Take Ta3VO10 (Pm). Which pressure gives it a density of 7.0 g/cm³, to within 0.1 g/cm³? We'll find out by running WC in SIESTA 5.4.2. We can't pick any setting we like. We can run at 0, 3, 6 and 9 GPa, and only there.

First run: 0 GPa. Result: 6.8 g/cm³. So far the value is too low. We know that pressure raises the density. So the next setting is 6 GPa. It gives 7.2 g/cm³.

A linear estimate from the last two runs says about 3.0 GPa. Closest available is 3 GPa. It gives 7.0 g/cm³. That is inside the tolerance. We end the search after three runs.